At which strain along [010] under uniaxial stress does the mean nearest-neighbour distance of Si2GeSnO8 (Pmmm) reach 1.835 Å, within 0.001 Å? Calculations with revPBE+D3(BJ) in CP2K answer this. The calculations can be done at 0, +0.5, +1 and +1.5 % only.

The first run, at +0.5 %, gives 1.832 Å.
The value so far is too low. It is known that stretching a crystal usually moves its atoms apart. The next run therefore used +1.5 % and gave 1.838 Å.
A linear estimate from the last two runs points to about +1.00 %. We run the closest setting, +1 %, and get 1.835 Å.
The result lies within the tolerance. No further runs are needed.